Using VASP 6.6.1 with r2SCAN, the formation energy was computed candidate by candidate to find which of 13 crystals that contain cobalt comes to -0.3660 eV/atom within 0.0900 eV/atom.

The mean nearest-neighbour distance of each candidate, known from earlier calculations, is listed in the following table.

| candidate | mean nearest-neighbour distance (Å) |
|---|---|
| Al5CoCu (Cm) | 2.508 |
| ZnCd2Co6Si3 (Cmmm) | 2.405 |
| TaCo3Ru3W (P4mm) | 2.587 |
| CoNi2Ru2Si10 (R3m) | 2.324 |
| MnFe3Co2 (P-3m1) | 2.450 |
| Fe2CoSi (F-43m) | 2.410 |
| CaCr4CoO8 (F-43m) | 2.000 |
| Mn4Fe8Co3Ni (I4mm) | 2.462 |
| TaNbCo3Ru3 (P-4m2) | 2.625 |
| CoNi2Ir3Si3 (P3m1) | 2.321 |
| Nb3Co3Si2GeSn (Pm) | 2.382 |
| Ba2MnCoO6 (P-3m1) | 2.076 |
| CoNiSi2 (Pmn2_1) | 2.258 |

For crystals that contain cobalt, earlier results indicate that the formation energy is mostly higher where the mean nearest-neighbour distance is larger. This relation was used to choose candidates.

To begin, TaNbCo3Ru3 is taken, giving a formation energy of -0.0977 eV/atom. The value lies above the target. The search therefore moves to TaCo3Ru3W, whose mean nearest-neighbour distance of 2.587 Å is smaller, and obtains -0.0109 eV/atom. Against the expectation from the mean nearest-neighbour distance, TaCo3Ru3W moves the result away from the target, showing that other factors matter as well. As the value is above the target, Al5CoCu is chosen next for its smaller mean nearest-neighbour distance of 2.508 Å, and it gives -0.1894 eV/atom. As the value is above the target, MnFe3Co2 is chosen next for its smaller mean nearest-neighbour distance of 2.450 Å, and it gives -0.0633 eV/atom. The result for MnFe3Co2 moved away from the target, contrary to the rule of thumb, so the mean nearest-neighbour distance is evidently not all that counts. As the value is above the target, Nb3Co3Si2GeSn is chosen next for its smaller mean nearest-neighbour distance of 2.382 Å, and it gives -0.2330 eV/atom. Next, CoNi2Ru2Si10 is chosen, since its mean nearest-neighbour distance of 2.324 Å lies nearest to 2.329 Å, where a straight line through the last two results meets the target. It gives -0.3491 eV/atom. This matches -0.3660 eV/atom within the tolerance, and the search ends with this crystal.